## Biaxial strain in the (001) plane as a control on the volume per atom of HfTiV2O8 (Imm2)

The task was to find the biaxial strain in the (001) plane that brought the volume per atom of HfTiV2O8 (Imm2) to 10.158 Å³, within 0.020 Å³. Calculations were done with LDA in the unnamed plane-wave code. Runs were possible only at -0.8, 0, +0.8 and +1.6 %.

A first run at 0 % gave 10.247 Å³. -0.8 % came next and gave 10.146 Å³. It was chosen because the value had been too high and stretching a crystal usually gives it more volume. This was within the tolerance, and the search ended after two runs. By interpolation, the setting for exactly 10.158 Å³ was about -0.705 %.